Among 12 crystals that contain bismuth, we look for one whose band gap equals 0.38 eV to within 0.04 eV. The band gap is calculated with PBE+rVV10L in VASP 6.6.1, one candidate after another. All crystal structures had first been relaxed with PBE+D3(BJ), and the calculations were then carried out on those structures. For each candidate the mean atomic mass is already known, as the following table shows.

```
candidate	structure	mean atomic mass (u)
AuBiCl4	C2/m	91.3
BiSb2I2Cl	Pmc2_1	123.6
BiSbAs2I2	P-6m2	122.4
BiSbS3	C2/m	85.4
LiBiO2	P-6m2	62.0
Bi3SbTe3Se3	Pm	136.8
BiSbTe3	Cm	142.7
Bi3SbTe6	Pm	151.4
Bi3Te2S	P-3m1	152.4
Bi3Te2O	P-3m1	149.7
Sc2Bi2Te3Se3	Cm	112.8
LaBiS2O	P4/nmm	85.6
```

Since earlier results for crystals that contain bismuth mostly pair a higher mean atomic mass with a smaller band gap, we can use the mean atomic mass to steer the search among these candidates.

The first candidate is BiSb2I2Cl, and the calculation gives a band gap of 0.00 eV. To raise the result, a candidate with a lower mean atomic mass is selected: AuBiCl4 (91.3 u), giving 1.05 eV. A straight line through the last two results puts the target at a mean atomic mass of about 111.9 u. Of the crystals left, Sc2Bi2Te3Se3 comes nearest, with 112.8 u, and it gives 0.36 eV. This crystal thus meets the target of 0.38 eV within the tolerance, and the search is complete after three runs.